**Crystals of space group Cm: a search by density**

Which of 17 crystals of space group Cm has a density of 5.90 g/cm³, within 0.20 g/cm³? The density is calculated for one candidate at a time, with PBEsol in VASP. Known values of the mean atomic mass for all candidates:

```
candidate      mean atomic mass (u)
GaAl3N4                          26
Cu4HgSe2S3                       71
Cd3Hg3Te5Se                     138
ZrHfMo2N4                        65
AlWB3                            49
Zn2HgO3                          63
In2Sb2Te3S3                      95
Y3AlSi6N8O6                      28
AlGa3As3P                        61
Hf2CoNi3Si4                      70
HfAl4Si2GeO14                    29
SnPb2Te2Se                      145
Mg2AlGa3O8                       29
Y3Ga2InN6                        50
Na3CuH4O4                        17
Al3InSbAs3                       68
Cd5HgTe3Se3                     115
```

Earlier results for crystals of space group Cm show that a higher mean atomic mass mostly goes with a higher density. We use this to choose. The first candidate is Cd5HgTe3Se3. Its density comes out as 6.11 g/cm³. The value is too high. A lower mean atomic mass should help, so we try In2Sb2Te3S3 (95 u). It gives 5.77 g/cm³. So this is the crystal we wanted. It meets 5.90 g/cm³.